The question is which of 12 crystals of space group Cm reaches a minimum direct gap of 1.514 eV within 0.050 eV. Each candidate gets its own r2SCAN+D4 calculation in VASP. The crystal structures were relaxed beforehand with r2SCAN+D3(BJ), not with the method used here. For each candidate the table gives the known mean atomic mass.

\begin{tabular}{lr}
\hline
candidate & mean atomic mass (u) \\
\hline
AlIn7Te8 & 115.7 \\
BiSb5Te9 & 131.1 \\
GaInSeS & 73.9 \\
Bi2Sb4Te8Se & 133.7 \\
Ga4Se3S & 68.5 \\
Al6Se5S & 49.1 \\
GaIn3Se3S & 85.4 \\
Sb4Te3Se2S & 106.0 \\
BiSb3Te5Se & 129.1 \\
Bi3SbTeSe3S2 & 117.7 \\
GaSb3Te2SeS3 & 86.5 \\
SbP5 & 46.1 \\
\hline
\end{tabular}

The choice is guided by earlier results for crystals of space group Cm, where a higher mean atomic mass has mostly come with a smaller minimum direct gap.

The first candidate is GaInSeS, and its minimum direct gap comes out as 1.963 eV.

Too high, so I move to a higher mean atomic mass and pick GaSb3Te2SeS3 (86.5 u). The result is 0.641 eV.

Drawing a straight line through the two most recent results, the target corresponds to a mean atomic mass of roughly 78.2 u. Of the candidates left, GaIn3Se3S (85.4 u) is nearest, and its result is 0.950 eV.

After three runs, I have not found a suitable crystal. The results and the search rule place the wanted mean atomic mass between 73.9 u and 85.4 u, and no remaining candidate lies there. GaInSeS came closest, with 1.963 eV.